Sought is a crystal among 11 crystals of three elements whose minimum direct gap is 1.462 eV (within 0.070 eV). Candidates are calculated one after the other with r2SCAN+D4, using VASP. Values of formation energy, known for each candidate from previous calculations, are summarised in the following table.

```
candidate             formation energy (eV/atom)
GaBP2 (P-4m2)                            -0.2816
Al4As3P (Amm2)                           -0.6369
GaTlS2 (P3m1)                            -0.4841
Lu2SO2 (P-3m1)                           -3.5484
CsKTe (half-Heusler)                     -1.1712
Cd3H4O5 (P-3m1)                          -1.1866
InSbSe3 (R3m)                            -0.4772
NaInCl4 (P3m1)                           -1.3021
CdHgS2 (P-4m2)                           -0.5258
MgHgS2 (P-4m2)                           -0.9660
ZnSiN2 (R3m)                             -0.7311
```

The candidates were chosen with the help of a trend seen in earlier results for crystals of three elements: where the formation energy is higher, the minimum direct gap is mostly smaller.

The first candidate is CdHgS2, for which 0.629 eV is obtained. The result is below the target. Cd3H4O5, whose formation energy is lower (-1.1866 eV/atom), is calculated next, and 1.430 eV is obtained. The search is complete at this point. The crystal sought is this one, found after two runs.